We search among 12 crystals of space group P2/m for one with a band gap of 3.091 eV. A difference of 0.100 eV is allowed. Each candidate is calculated in turn with HSE06 in VASP 6.6.1. The crystal structures were relaxed beforehand with PBEsol. The table gives the known mean atomic mass of each candidate.

```json
[
  {"candidate": "Sc5InN6", "mean atomic mass (u)": 35.30},
  {"candidate": "Mg4TiSnO8", "mean atomic mass (u)": 27.98},
  {"candidate": "PdPtTe2Se2", "mean atomic mass (u)": 119.11},
  {"candidate": "Mg4HfSnO8", "mean atomic mass (u)": 37.32},
  {"candidate": "ScAl2InN4", "mean atomic mass (u)": 33.72},
  {"candidate": "GaIn3Cu4O8", "mean atomic mass (u)": 49.77},
  {"candidate": "Mg4ZrSnO8", "mean atomic mass (u)": 31.08},
  {"candidate": "LuScF6", "mean atomic mass (u)": 41.74},
  {"candidate": "ScAlCu2O4", "mean atomic mass (u)": 32.88},
  {"candidate": "Y2ScInN4", "mean atomic mass (u)": 49.20},
  {"candidate": "Ti3GeO8", "mean atomic mass (u)": 28.69},
  {"candidate": "LiGaSeS", "mean atomic mass (u)": 46.92}
]
```

We choose the next candidate with a rule from earlier results. For crystals of space group P2/m, the band gap is mostly smaller when the mean atomic mass is higher. We start with Sc5InN6. The result is 1.549 eV. Too low. We need a lower mean atomic mass, so we take Mg4TiSnO8 (27.98 u). It gives 4.482 eV. A linear estimate through the two most recent results gives a mean atomic mass of about 31.45 u. Of the candidates still available, Mg4ZrSnO8 lies nearest at 31.08 u, and its result is 5.223 eV. The rule of thumb did not work for Mg4ZrSnO8. Its result lies further from the target. The mean atomic mass is only part of the story. We go on. Since the result is above target, ScAl2InN4 is chosen for its higher mean atomic mass of 33.72 u. It gives 3.118 eV. This crystal meets the target of 3.091 eV. The search ends after four runs.